# Target volume per atom for In4BiSbP2 (Pmm2): search over strain along [100] under uniaxial stress

For In4BiSbP2 (Pmm2), the strain along [100] under uniaxial stress giving a volume per atom of 30.724 Å³ within 0.010 Å³ is located by calculations with r2SCAN in VASP. Runs can be performed at -1.5, -1, -0.5 and 0 %, and at no other setting.

At 0 %, the first run yields 30.939 Å³.
It is known that stretching a crystal usually gives it more volume. As the value was too high, the search moved to -0.5 %, and the result was 30.867 Å³.
The linear estimate from the last two runs is about -1.49 %. The run is made at -1.5 %, the nearest available setting, and gives 30.719 Å³.
This is within the tolerance, and the search was stopped after three runs.

For reference, the runs are tabulated below in the order in which they were made.

```
strain (%)	volume per atom (Å³)
0	30.939
-0.5	30.867
-1.5	30.719
```